The aim of this search is to find the strain along [1-100] under uniaxial stress at which the uniaxial stress of WS2 (P6_3/mmc) reaches −3.01 GPa, within 0.30 GPa. Each run is a GFN1-xTB calculation in tblite. Calculations are possible at -1.5, -0.75, +0.75 and +1.5 %. Settings in between these values are not covered.

The first run, at +0.75 %, gives 1.42 GPa. So far the value is too high. It is known that more stretching needs more tensile stress, and this points to −0.75 % as the next setting. The run there returns −1.51 GPa. A linear estimate from the last two results places the target near −1.52 %. The next run is therefore at −1.5 %, the closest setting available, and it gives −3.09 GPa. This value matches −3.01 GPa within the tolerance, which ends the search.